# Screening crystals of four elements for a given maximum zone-centre phonon frequency without LO shift

Which of 14 crystals of four elements has a maximum zone-centre phonon frequency without LO shift of 158.31 cm⁻¹, within 30.00 cm⁻¹? We answer this by calculating the maximum zone-centre phonon frequency without LO shift of one candidate after another with SevenNet-l3i5 in SevenNet 0.13.0.

The following table lists the volume per atom of the candidates, taken from earlier calculations.

| candidate | structure | volume per atom (Å³) |
|---|---|---|
| ZrHf2Pb3O9 | Pmm2 | 14.7 |
| CaCdGeP2 | P6_3mc | 23.9 |
| NaGaSO | P3m1 | 17.8 |
| CrWCN | P3m1 | 9.5 |
| Mn3Ni3SbP2 | P-6 | 12.6 |
| ZnCdTeSe | P3m1 | 29.8 |
| HfWMo2N4 | C2/m | 10.7 |
| Zr3Hf2CN4 | R-3m | 12.2 |
| Ti2Ta3NbN6 | P-6m2 | 10.5 |
| Si5GeSnC5 | P3m1 | 12.8 |
| NbMnTlCo | F-43m | 15.1 |
| CdCu2GeTe4 | Ama2 | 29.5 |
| Ti2NbAs2C | P3m1 | 15.1 |
| ZrHfGe2O8 | C222 | 12.8 |

The choice of candidates follows a trend from earlier results for crystals of four elements: a larger volume per atom mostly comes with a lower maximum zone-centre phonon frequency without LO shift. The calculation begins with CrWCN and yields 880.97 cm⁻¹. This is above the target, so a crystal with a larger volume per atom is next: CdCu2GeTe4, with 29.5 Å³. It gives 210.65 cm⁻¹. The value is too high. We therefore turn to ZnCdTeSe, whose volume per atom is larger at 29.8 Å³, and obtain 175.12 cm⁻¹. This matches the target of 158.31 cm⁻¹, so the search ends with this crystal.